### Shear strain between [1-100] and [0001] required for a target mean nearest-neighbour distance in GeSn2Te3 (P-3m1)

At which shear strain between [1-100] and [0001] does the mean nearest-neighbour distance of GeSn2Te3 (P-3m1) come to 3.077 Å, within 0.003 Å? Calculations with PET-OMat-S in UPET answer this. Runs are possible at 0, +1.2, +2.4 and +3.6 % and at no other setting.

The search begins at +1.2 %. The result is 3.095 Å.

That is above the target, but one point does not tell which way to go. A run at +2.4 % gives 3.077 Å. This meets the tolerance, and no further runs are needed.